We look for the biaxial strain in the (0001) plane that brings the strain normal to the plane of MoS2 (P6_3/mmc) to 1.1 %, within 0.1 %, calculating each setting with PBE+D3(BJ) in GPAW 26.7.0. We can only run the calculations at -3, -1.5, +1.5 and +3 %.

The first run, at -1.5 %, gives 0.5 %. Because a crystal that is stretched in a plane usually gets thinner across it and the current value is too low, the next setting to try is -3 %. This yields 1.1 %. That is within the tolerance, and the search ends after two runs.